We looked for a crystal with a surface energy of 0.293 J/m², within 0.005 J/m², among 9 films that contain selenium. Each candidate was calculated in turn with r2SCAN in the unnamed code. Previous calculations supplied the mean nearest-neighbour distance of all candidates, which are set out in the following table.

\begin{tabular}{lrrr}
\hline
candidate & crystal structure & film & mean nearest-neighbour distance (Å) \\
\hline
MgZnSeS(11-20) & P3m1 & 8.1 Å & 2.3613 \\
TlAgSe(010) & Pnma & 6.9 Å & 2.7378 \\
PbSe2(100) & I4/mcm & 6.4 Å & 2.6008 \\
InHgPSe(11-20) & R3m & 10.5 Å & 2.5250 \\
BeSe(110) & zinc blende & 9.2 Å & 2.1892 \\
ZnCd2Se2S(100) & I-4m2 & 10.5 Å & 2.4737 \\
MnZn4Se5(11-20) & R3m & 6.1 Å & 2.4125 \\
Mg2Zn3TeSe4(11-20) & R3m & 8.2 Å & 2.4634 \\
Cd5TeSeS3(11-20) & R3m & 6.4 Å & 2.5427 \\
\hline
\end{tabular}

For films that contain selenium, earlier work had found that the surface energy tended to be lower when the mean nearest-neighbour distance was larger. This served as a guide in choosing candidates.

Starting with ZnCd2Se2S(100), the calculation gave 0.412 J/m². This was too high, so a crystal with a larger mean nearest-neighbour distance was taken next: TlAgSe(010), whose mean nearest-neighbour distance was 2.7378 Å. It gave 0.291 J/m². This result met the target of 0.293 J/m² within the tolerance, so the crystal sought had been identified after two runs.